The question is at which biaxial strain in the (0001) plane the density of V2SiS2N2 (P-6m2) comes to 4.65 g/cm³ to within 0.01 g/cm³. It is answered by calculations with PBEsol in Quantum ESPRESSO. The available settings are limited to -2.4, -1.6, -0.8 and 0 %, and each run uses one of these.

The first run is made at -1.6 % and gives 4.77 g/cm³.

At this stage the result is too high, and stretching a crystal usually lowers its density. Setting -0.8 % is therefore run next. It gives 4.71 g/cm³.

Estimate (straight line through the last two runs): about 0.00 %. Next run at 0 %, nearest available. Result: 4.65 g/cm³.

With this result inside the tolerance, the search is concluded.